# Finding the biaxial strain in the (001) plane at which SiGe (Pmm2) reaches a target volume per atom

Target: a volume per atom of 23.513 Å³ ± 0.030 Å³ for SiGe (Pmm2). Runs with GFN1-xTB in tblite 0.8.0 vary the biaxial strain in the (001) plane until the target is met. Runs are possible only at 0, +0.8, +1.6 and +2.4 %.

At 0 %, the first result is 23.156 Å³. With the value too low, the search turns to +0.8 %, because stretching a crystal usually gives it more volume. The run gives 23.335 Å³. A straight line through the last two results puts the target at roughly +1.60 %. At +1.6 %, the nearest setting available, the value is 23.515 Å³. This meets the target of 23.513 Å³ within the tolerance, and the search stops.